We search 14 crystals with the cubic perovskite structure for a shear modulus of 72 GPa, within 4 GPa, using LDA calculations in VASP, one candidate after another.

Before starting, look at the mean nearest-neighbour distance of the candidates, which earlier calculations provide:

\begin{tabular}{lr}
\hline
candidate & mean nearest-neighbour distance (Å) \\
\hline
SrGeS3 & 2.5580 \\
BaFeO3 & 2.0928 \\
LiTaO3 & 2.1174 \\
BaVO3 & 2.0929 \\
KTaO3 & 2.1452 \\
TiBiO3 & 2.1068 \\
NaMoS3 & 2.5225 \\
NaTaO3 & 2.1250 \\
KZnF3 & 2.1558 \\
SrZrO3 & 2.2214 \\
CaTiO3 & 2.0640 \\
SrSnO3 & 2.1851 \\
BaPbO3 & 2.3026 \\
YAlO3 & 1.9742 \\
\hline
\end{tabular}

The choice is guided by earlier results for crystals with the cubic perovskite structure, where a lower shear modulus is mostly found together with a larger mean nearest-neighbour distance. We start with CaTiO3. Its shear modulus comes out as 117 GPa. Since the result is too high, we pick a crystal with a larger mean nearest-neighbour distance, namely BaPbO3 (2.3026 Å), and get 72 GPa. The search among the candidates therefore ends with this crystal, whose result lies within the tolerance.